We look for the biaxial strain in the (001) plane at which TiNbCu4 (Amm2) has an in-plane stress of -1.5 GPa (to within 0.2 GPa), using r2SCAN in VASP 6.6.1. Runs can be performed at -1, -0.5, +0.5 and +1 %, but not at any intermediate setting.

A first run at -0.5 % gives -1.1 GPa.
So far the value is too high. We know that more stretching needs more tensile stress, so the search continues with -1 % and obtains -2.1 GPa.
No available setting meets the tolerance. The neighbours -1 % and -0.5 % bracket the target of -1.5 GPa, and -0.5 % comes closest at -1.1 GPa. Linear interpolation puts the target near -0.70 %.